Among 10 crystals of two elements, which one has a band gap of 4.453 eV? The tolerance is 0.400 eV. Candidates are calculated one after another with evGW0@PBEsol in VASP 6.6.1. The crystal structures were relaxed beforehand with HSE06+D3. The following table gives the mean atomic mass of all candidates. These values were available before the search.

<table>
<tr><th>candidate</th><th>structure</th><th>mean atomic mass (u)</th></tr>
<tr><td>Se2C</td><td>rutile</td><td>57</td></tr>
<tr><td>HgF</td><td>I4/mmm</td><td>110</td></tr>
<tr><td>MgCl2</td><td>R-3m</td><td>32</td></tr>
<tr><td>InSe</td><td>P6_3/mmc</td><td>97</td></tr>
<tr><td>Se2C</td><td>Pbcn</td><td>57</td></tr>
<tr><td>InS</td><td>R-3m</td><td>73</td></tr>
<tr><td>CO2</td><td>rutile</td><td>15</td></tr>
<tr><td>CO2</td><td>Pa-3</td><td>15</td></tr>
<tr><td>N2O</td><td>Pnma</td><td>15</td></tr>
<tr><td>Se2C</td><td>Cmce</td><td>57</td></tr>
</table>

Among crystals of two elements, a higher mean atomic mass mostly goes with a smaller band gap. The search uses this rule to choose the next candidate.

We start with InS. The calculation gives 1.730 eV.

Too low, so we move to a lower mean atomic mass. The candidate is Se2C (Pbcn), at 57 u. The calculation yields 4.723 eV.

This crystal fulfils the target of 4.453 eV. The search is complete.